The aim here is to find the share of Br replaced by Cl at which Cd3Br4F2 (I4/mmm) has a mean nearest-neighbour distance of 2.366 Å, within 0.004 Å. The calculations use PET-MAD-S 1.6 in UPET 0.3.1. We only have calculations at 0, 25, 50, 75 and 100 %, so those are the settings to choose from.

A first calculation at 100 % comes out at 2.340 Å. At the end of the range, the first run gave a value that is too low. That leaves settings on one side only. Next is 50 %, which gives 2.376 Å.

Going by a straight line through the last two runs, the target should be at about 64 %. Running at the nearest setting, 75 %, gives 2.358 Å. The search ends without a match. The target of 2.366 Å falls between the results for 50 % and 75 %, two neighbouring settings, and neither comes close enough. The nearest is 75 % at 2.358 Å, and a linear estimate puts the target at about 64 %.